Using MACE with MACE-MPA-0, we look for the biaxial strain in the (001) plane at which the mean nearest-neighbour distance of ScInN2 (Pmm2) comes to 2.264 Å, to within 0.001 Å. Runs are possible only at -1.5, -0.75, 0, +0.75 and +1.5 %.

With +0.75 % as the starting point, the value is 2.278 Å.

So far the result is too high. Because stretching a crystal usually moves its atoms apart, the search turns to −0.75 %. The run there gives 2.264 Å.

That meets the target of 2.264 Å: −0.75 %, with 2.264 Å, after two runs.